The maximum zone-centre phonon frequency without LO shift of crystals that contain silicon: selecting a candidate with a desired value

To find a crystal with a maximum zone-centre phonon frequency without LO shift of 382.42 cm⁻¹, within 20.00 cm⁻¹, among 13 crystals that contain silicon, the candidates are calculated successively with PET-OMAD-S in UPET 0.3.1. The candidates, together with their mean nearest-neighbour distances from earlier calculations, are listed below.

<table>
<tr><th>candidate</th><th>structure</th><th>mean nearest-neighbour distance (Å)</th></tr>
<tr><td>MoSiC2</td><td>R3m</td><td>1.921</td></tr>
<tr><td>MoSiC2</td><td>P-4m2</td><td>1.923</td></tr>
<tr><td>Ti2VWSi4</td><td>Pmmm</td><td>2.505</td></tr>
<tr><td>HfPtSi</td><td>Pnma</td><td>2.549</td></tr>
<tr><td>Zr3Si3Sb8</td><td>P-6</td><td>2.815</td></tr>
<tr><td>WSi2</td><td>P6_222</td><td>2.563</td></tr>
<tr><td>VWMo2Si8</td><td>I-4m2</td><td>2.557</td></tr>
<tr><td>NbMoSi4</td><td>Cmme</td><td>2.618</td></tr>
<tr><td>Ta3NbSi4</td><td>Pmm2</td><td>2.640</td></tr>
<tr><td>HfWSi</td><td>Pnma</td><td>2.572</td></tr>
<tr><td>Si4Sn5Pb7</td><td>P3m1</td><td>2.731</td></tr>
<tr><td>Ta3SiGe5</td><td>C2</td><td>2.623</td></tr>
<tr><td>Si7Ge</td><td>P-43m</td><td>2.359</td></tr>
</table>

In earlier results for crystals that contain silicon, the mean nearest-neighbour distance and the maximum zone-centre phonon frequency without LO shift mostly move in opposite directions, those with a larger mean nearest-neighbour distance having a lower maximum zone-centre phonon frequency without LO shift. This serves as a guide to the choice.

For Si4Sn5Pb7, the first candidate, the calculation yields 291.65 cm⁻¹. Since the value falls short of the target, the next candidate should have a smaller mean nearest-neighbour distance. The choice falls on HfWSi (2.572 Å), which gives 413.04 cm⁻¹. Drawing a straight line through the two most recent results, the target corresponds to a mean nearest-neighbour distance of approximately 2.612 Å. The closest remaining candidate is NbMoSi4, at 2.618 Å, which gives 381.13 cm⁻¹. The result matches the target of 382.42 cm⁻¹, so this crystal is the one sought.